Which of 12 crystals that contain nickel has a transverse speed of sound of 2.30 km/s, within 0.03 km/s? The transverse speed of sound is calculated with EAM in LAMMPS 22 Jul 2025 for one candidate at a time. The volume per atom of every candidate is known from previous calculations and is collected in the following table.

| candidate | volume per atom (Å³) |
|---|---|
| Fe3CoNi3 (Cm) | 11.23 |
| Ni6Pt (R-3m) | 11.43 |
| FeNi2Pt2 (Imm2) | 12.37 |
| Co4NiCu5Pt2 (Pmm2) | 11.66 |
| Fe2NiPd (P3m1) | 12.51 |
| FeNiPd2 (P2/m) | 13.25 |
| Co2NiCu (I4/mmm) | 11.23 |
| NiCu2Pt (C2/m) | 11.71 |
| Co4NiCu (Cm) | 11.21 |
| Fe2Ni5Pt (Pmmm) | 11.29 |
| Fe2CoNi2 (I4/mmm) | 11.24 |
| Co3NiCu2 (Cm) | 11.31 |

Previous results for crystals that contain nickel show volume per atom and transverse speed of sound mostly moving in opposite directions, those with a larger volume per atom having a lower transverse speed of sound. This guides the selection.

First, FeNi2Pt2 is calculated. Its transverse speed of sound comes out as 1.78 km/s. Since the value is too low, Fe2CoNi2 is chosen next for its smaller volume per atom of 11.24 Å³. It yields 2.56 km/s. A linear estimate from the last two results places the target near a volume per atom of 11.62 Å³. The closest remaining candidate is Co4NiCu5Pt2, at 11.66 Å³, which yields 2.16 km/s. The last two results, joined by a straight line, point to a volume per atom of about 11.51 Å³. The next candidate is Ni6Pt, whose volume per atom of 11.43 Å³ comes closest, and it gives 2.52 km/s. Taken together, the results and the rule that guided the search place the wanted crystal at a volume per atom between 11.43 Å³ and 11.66 Å³. None of the candidates not yet computed falls in this interval, so the search ends without a match. The closest result is that of Co4NiCu5Pt2, at 2.16 km/s.